At which strain along [110] under uniaxial stress does AlNi (CsCl type) reach a density of 6.141 g/cm³, within 0.006 g/cm³? We answer this with revTPSS calculations in VASP. Runs can only be done at -2, -1, 0, +1 and +2 %.

A first run at 0 % returns 6.087 g/cm³. Next comes −1 %, chosen because stretching a crystal usually lowers its density and the value so far is too low. This run gives 6.118 g/cm³. The linear estimate from the last two runs is about −1.7 %. At −2 %, the nearest setting available, the result is 6.143 g/cm³. That is close enough to the target of 6.141 g/cm³, and the search stops here.